The aim is to identify, among 10 crystals of space group P4/mmm that contain platinum, one with a density of states near the Fermi level of 1.6 states/eV per atom (within 0.1 states/eV per atom), calculating candidates one after another with SCAN in VASP. Prior to computing the properties, each structure was relaxed with PBEsol. Each candidate's mean atomic mass, known before the search, is shown below.

| candidate | mean atomic mass (u) |
|---|---|
| Ti2AgPt | 99.7 |
| PdPt3 | 172.9 |
| Al2CoPt | 77.0 |
| Ti2CuPt | 88.6 |
| Fe2PtRu | 102.0 |
| FeCo6Pt | 75.6 |
| Ti2ZnPt | 89.0 |
| Pt7Rh | 183.6 |
| Ti2AuPt | 121.9 |
| Fe6NiPt | 73.6 |

Earlier results for crystals of space group P4/mmm that contain platinum show that those with a higher mean atomic mass mostly have a higher density of states near the Fermi level. This trend guided the choice of candidates. For Ti2AgPt, the first candidate, the result is 1.2 states/eV per atom. Since the value falls short, a candidate with a higher mean atomic mass comes next. That is Ti2AuPt (121.9 u), which gives 1.2 states/eV per atom. Since the value is below the target, the next choice is PdPt3, whose mean atomic mass is higher at 172.9 u. The result is 1.6 states/eV per atom. Thus PdPt3 is the crystal sought, with 1.6 states/eV per atom, found in three runs.